Out of 13 crystals that contain arsenic, which one has a maximum zone-centre phonon frequency without LO shift of 345.9 cm⁻¹, within 8.0 cm⁻¹? We calculate maximum zone-centre phonon frequency without LO shift one candidate at a time with r2SCAN in VASP.

What we do know up front is the mean atomic mass of every candidate:

<table>
<tr><th>candidate</th><th>mean atomic mass (u)</th></tr>
<tr><td>TaWAs2 (Pmm2)</td><td>128.7</td></tr>
<tr><td>K2PdAs2 (Cmcm)</td><td>66.9</td></tr>
<tr><td>Ga4As3P (P-43m)</td><td>66.8</td></tr>
<tr><td>Sr3As2 (Fdd2)</td><td>82.5</td></tr>
<tr><td>In4SbAs2P (P3m1)</td><td>95.2</td></tr>
<tr><td>Al5As3P2 (R3m)</td><td>42.2</td></tr>
<tr><td>Al4GaAsP4 (R3m)</td><td>37.6</td></tr>
<tr><td>Al2GaAsP2 (Imm2)</td><td>43.4</td></tr>
<tr><td>In3BAs2P2 (Pmm2)</td><td>70.9</td></tr>
<tr><td>In6As5P (P3m1)</td><td>91.2</td></tr>
<tr><td>Mg2AsBr (R3m)</td><td>50.9</td></tr>
<tr><td>AlGaAsP (R3m)</td><td>50.7</td></tr>
<tr><td>AlSbAs2 (P-4m2)</td><td>74.6</td></tr>
</table>

For crystals that contain arsenic, a higher mean atomic mass has mostly gone with a lower maximum zone-centre phonon frequency without LO shift in earlier results, so that's a useful guide here.

Starting with AlSbAs2, the result is 317.1 cm⁻¹. This is too low. A crystal with a lower mean atomic mass is next. This is K2PdAs2, with a mean atomic mass of 66.9 u. It gives 287.4 cm⁻¹. So K2PdAs2 took us further from the target, even though mean atomic mass said otherwise. Mean atomic mass is only a rough guide, and the search continues. Since the result is below the target, we pick Mg2AsBr with its lower mean atomic mass of 50.9 u. That gives 350.5 cm⁻¹. This crystal fits, and the search ends after three runs.